This section searches 12 crystals that contain platinum for a volume per atom of 26.93 Å³ ± 0.60 Å³. Calculations use PBEsol in VASP, one candidate at a time.

The following table lists the known mean atomic mass of each candidate.

```
candidate       structure  mean atomic mass (u)
Pt4Si3Ge             P2_1                 117.2
CoNiPt2              Pmmm                 126.9
FeCoPdPt             Pmmm                 104.1
Cs4PdPt              R-3m                 138.9
La2Pt3Ru3B4        P6/mmm                 100.8
PtIrMo6              Pm-3                 120.4
FeNi2Pd2Pt             C2                  96.9
La3Pt2                R-3                 161.4
Al8Pt5Ru3           Pm-3m                  93.4
MnPtSn       half-Heusler                 122.9
La2PtSiO6             R-3                  59.7
GaPt2W            Heusler                 160.9
```

For crystals that contain platinum, earlier results indicate that the volume per atom is mostly larger where the mean atomic mass is higher. Candidates are selected accordingly.

For La2Pt3Ru3B4, the first candidate, the calculation gives 13.76 Å³. Too low. Next candidate with a higher mean atomic mass: CoNiPt2 (126.9 u), result 12.87 Å³. The result for CoNiPt2 moved away from the target, contrary to the rule of thumb. Mean atomic mass is therefore not the only factor. Since the value is below the target, La3Pt2 is chosen for its higher mean atomic mass (161.4 u). Result: 26.69 Å³. Search complete: this crystal meets 26.93 Å³.